The task is to tune the biaxial strain in the (100) plane for ZnCdO2 (P4/mmm) until its volume per atom is 12.01 Å³, give or take 0.02 Å³. Each run is an r2SCAN calculation in the unnamed code. Runs are possible only at 0, +1.2, +2.4 and +3.6 %.

At 0 %, the first run gives 11.57 Å³. The value so far is too low. Since stretching a crystal usually gives it more volume, the next setting is +2.4 %. It gives 11.86 Å³. The linear estimate from the last two runs is about +3.6 %. We take +3.6 %, the closest available setting. The result is 12.02 Å³. This is within the tolerance. The search ends after three runs.

Table of runs, in the order made:

```
strain (%),volume per atom (Å³)
0,11.57
2.4,11.86
3.6,12.02
```